Biaxial strain in the (0001) plane as a route to a target mean nearest-neighbour distance in ScInN2 (P3m1)

The aim is to find the biaxial strain in the (0001) plane at which ScInN2 (P3m1) has a mean nearest-neighbour distance of 2.112 Å, within 0.001 Å. Each run is a PBE calculation in VASP. A run can be set up at -3, -2, -1 and 0 %, but not at any other setting.

A first run at 0 % gives 2.132 Å. So far the result is too high. It is known that stretching a crystal usually moves its atoms apart. This points to -1 % as the next setting, which gives 2.126 Å. By a linear estimate from the last two runs, the target lies at about -3.3 %. The next run uses the nearest setting, -3 %, and gives 2.112 Å. This result is close enough to the target, so no further run is needed.